## The maximum atomic spin moment of FeNi (P4/mmm) as a function of biaxial strain in the (001) plane

At which biaxial strain in the (001) plane does FeNi (P4/mmm) have a maximum atomic spin moment of 2.466 μB, within 0.007 μB? Calculations with LDA in Quantum ESPRESSO 7.5 provide the answer. The calculations can only be run at the following settings: -1, 0, +1 and +2 %.

A first calculation at 0 % yields 2.419 μB. This value lies below the target. One run alone does not tell us in which direction to go, so we try +1 % next and obtain 2.466 μB. Since this lies within the tolerance, no further runs are needed. In total the search took two runs.